I searched for the biaxial strain in the (0001) plane that gave TiSiC2 (P3m1) a density of 3.615 g/cm³ within 0.007 g/cm³, calculating each setting with LDA in Quantum ESPRESSO. The set of settings open to calculation was -1, 0, +1 and +2 %, and nothing else.

The starting point was 0 %, and the run there gave 3.670 g/cm³. With the result too high, I used the fact that stretching a crystal usually lowers its density to pick the side of the next step. +2 % gave 3.573 g/cm³. Drawing a straight line through the last two results put the target at roughly +1.1 %, so I ran the closest available setting, +1 %. It gave 3.620 g/cm³. With that run inside the tolerance, the search was complete after three runs.

Below is the full list of runs, in the same order as they were made.

| strain (%) | density (g/cm³) |
|---|---|
| 0 | 3.670 |
| 2 | 3.573 |
| 1 | 3.620 |